Task: find the biaxial strain in the (001) plane at which the volume per atom of AlGa2BN4 (Pm) reaches 9.64 Å³, within 0.03 Å³. Calculations with SevenNet-0 in SevenNet 0.13.0. Runs are available only at -3, -2, -1 and 0 %.

Run 1, at 0 %: 9.83 Å³.

Value so far is too high. Since stretching a crystal usually gives it more volume, the next setting is −1 %, which gives 9.70 Å³.

The last step helped but did not reach the target, so −2 % is next. It gives 9.56 Å³.

Between −2 % and −1 %, which are neighbours among the available settings, the result passes 9.64 Å³, but neither run is within tolerance. Best available: −1 %, 9.70 Å³. Estimated crossing by linear interpolation: about −1.4 %.